## A wanted surface energy among films with (111) faces

Among 13 films with (111) faces, we seek one whose surface energy is 1.392 J/m², to within 0.070 J/m². Runs in MACE 0.3.16 with MACE-MPA-0 give the surface energy candidate by candidate.

The mean nearest-neighbour distance of each candidate is known from earlier calculations and appears below.

```
candidate,crystal structure,film,mean nearest-neighbour distance (Å)
Ru(111),fcc,17.6 Å,2.649
TiPd3(111),Cu3Au type,4.5 Å,2.537
NiSi2(111),fluorite,12.4 Å,2.319
FePd3(111),Cu3Au type,6.7 Å,2.712
Fe3Pt(111),Cu3Au type,8.6 Å,2.596
ScIn3(111),Cu3Au type,10.3 Å,3.121
La3Ga(111),Cu3Au type,5.7 Å,3.122
Cs2SnCl6(111),Fm-3m,12.4 Å,2.751
MnBe3(111),Cu3Au type,5.6 Å,2.189
PtSn2(111),fluorite,14.9 Å,2.812
Ni(111),fcc,4.0 Å,2.449
TaIr3(111),Cu3Au type,4.5 Å,2.636
FeSi2(111),fluorite,6.2 Å,2.271
```

Earlier results for films with (111) faces show a trend: as the mean nearest-neighbour distance grows, the surface energy mostly falls. This trend steers the choice of the next candidate.

For TaIr3(111), the first candidate, the calculation gives 2.550 J/m². The result exceeds the target. We move to a larger mean nearest-neighbour distance and pick ScIn3(111) (3.121 Å), which gives 0.613 J/m². The value is too low. Next comes PtSn2(111), with a smaller mean nearest-neighbour distance of 2.812 Å, and it gives 0.522 J/m². The result for PtSn2(111) breaks the expected trend and moves away from the target, so more than the mean nearest-neighbour distance counts. Since the value is too low, we choose Ru(111), whose mean nearest-neighbour distance is smaller at 2.649 Å. Its result is 2.311 J/m². A linear estimate points to a mean nearest-neighbour distance of roughly 2.733 Å. The closest remaining candidate is Cs2SnCl6(111), with 2.751 Å. It yields 0.072 J/m². The linear estimate from the last two results is a mean nearest-neighbour distance of about 2.691 Å. The nearest remaining candidate is FePd3(111), at 2.712 Å, which gives 1.396 J/m². That is within the tolerance, so this crystal is the one sought. The search stops here.